### Candidate search by minimum direct gap across crystals that contain arsenic

Using GPAW with r2SCAN, 15 crystals that contain arsenic are screened one at a time for a minimum direct gap of 1.82 eV, within 0.08 eV. Before these calculations, all structures were relaxed using PBEsol. Known values of mean atomic mass for all candidates are given in the following table.

```
candidate	mean atomic mass (u)
Ag3AsS3 (R3c)	70.7
Mg4CdHgAs4 (Pm)	71.0
Al2Ga3InAs6 (P3m1)	69.0
Al2Ga2AsP3 (Amm2)	45.2
Al3AsP2 (Imm2)	36.3
Rb2Ca2SbAs (P4mm)	74.6
In4AsP3 (Cm)	78.4
K2TaAsO6 (Fm-3m)	43.0
In2AsP (R3m)	83.9
Al5InAs6 (P3m1)	58.3
Al2SbAs (F-43m)	62.7
Rb2Li2AsBr (R3m)	56.6
Al3As2P (Imm2)	43.6
LiGaAs2O7 (C2)	30.8
AlGa2As2P (I-4m2)	57.9
```

As earlier results for crystals that contain arsenic show, a higher mean atomic mass usually means a smaller minimum direct gap. Candidates are chosen with this in mind.

Run 1: Al2SbAs, with 0.95 eV. With the result too low, the search moves to Al3As2P, whose mean atomic mass is 43.6 u, a lower value. It yields 1.94 eV. Linear estimate from the last two results: a mean atomic mass of about 45.9 u. The closest candidate left is Al2Ga2AsP3, at 45.2 u, which yields 1.79 eV. Since this crystal fits, the search stops after three runs.